### Selection among crystals that contain lithium by maximum zone-centre phonon frequency without LO shift

Calculations with MACE-MPA-0 in MACE, performed for one candidate at a time, were used to find which of 15 crystals that contain lithium has a maximum zone-centre phonon frequency without LO shift of 288 cm⁻¹, within 40 cm⁻¹. Below, the candidates are listed together with their volume per atom, taken from earlier calculations.

| candidate | structure | volume per atom (Å³) |
|---|---|---|
| CaLiMg2 | P4/mmm | 25.7 |
| LiHgO | P4/mmm | 13.7 |
| Li2GaRh | F-43m | 13.6 |
| Li2NbOsS6 | R-3 | 17.9 |
| Li4MgCdO4 | C2/m | 11.4 |
| Li3V2SbO6 | C2/m | 10.7 |
| Li4ZnIn2Co | R3m | 16.1 |
| Li4VCO6 | C2 | 10.3 |
| Li2NbSbO6 | R-3 | 11.0 |
| LiZn7 | P-6m2 | 14.7 |
| Li7InO4 | C2/m | 13.0 |
| LiHf2AlO6 | P4/mmm | 13.5 |
| LiAu7O4 | C2/m | 17.3 |
| Li2La2Si3O10 | I4/mmm | 10.7 |
| LiZnP2HO7 | P-1 | 10.8 |

Guided by earlier results for crystals that contain lithium, candidates were chosen on the basis that a larger volume per atom mostly goes with a lower maximum zone-centre phonon frequency without LO shift among them.

For LiAu7O4, the first candidate, the calculated maximum zone-centre phonon frequency without LO shift is 675 cm⁻¹. Being too high, the value calls for a larger volume per atom. For Li2NbOsS6, with 17.9 Å³, the result is 390 cm⁻¹. With the value above the target, we turned to CaLiMg2, whose volume per atom is larger at 25.7 Å³, giving 300 cm⁻¹. This crystal is therefore the one sought, and the search ended after three runs.